### Finding the biaxial strain in the (0001) plane at which Sb2Te2Se (R-3m) reaches a target density

Which biaxial strain in the (0001) plane gives Sb2Te2Se (R-3m) a density of 6.525 g/cm³? We accept results within 0.010 g/cm³. The calculations use Quantum ESPRESSO with PBE+D3(BJ). The available settings are -1.6, -0.8, 0, +0.8 and +1.6 %. Runs at any other setting are not possible.

The first setting is 0 %. It gives 6.470 g/cm³. With the value too low, and knowing that stretching a crystal usually lowers its density, we choose −0.8 %. This run gives 6.519 g/cm³. This is close enough to 6.525 g/cm³. The search ends after two runs.